Target: a mean nearest-neighbour distance of 2.3673 Å for NiPtSiGe (Pmn2_1), within 0.0006 Å. The setting varied is biaxial strain in the (100) plane, and each run is carried out with PBEsol in VASP. The workflow supports runs at the following settings only: 0, +0.75, +1.5 and +2.25 %.

The first run, at +0.75 %, gives 2.3719 Å.

At this point the result is too high. It is known that stretching a crystal usually moves its atoms apart, so the search moves to 0 %, obtaining 2.3674 Å. This meets the target of 2.3673 Å within the tolerance, which concludes the search.